Volume per atom of NbWO4 (Cmmm) as a function of strain along [100] under uniaxial stress

Calculations with PBE in the unnamed code are used to find the strain along [100] under uniaxial stress at which NbWO4 (Cmmm) has a volume per atom of 11.519 Å³, within 0.008 Å³. No settings other than -2.4, -1.6, -0.8 and 0 % can be used for runs.

At 0 %, a value of 11.625 Å³ is obtained in the first run. Because stretching a crystal usually gives it more volume, and the value so far is too high, the search was moved to -0.8 %. A value of 11.567 Å³ was found. From a straight line through the two most recent results, the target is expected near -1.46 %. At -1.6 %, the closest available setting, 11.514 Å³ is obtained. This is within the tolerance, and the search ends after three runs.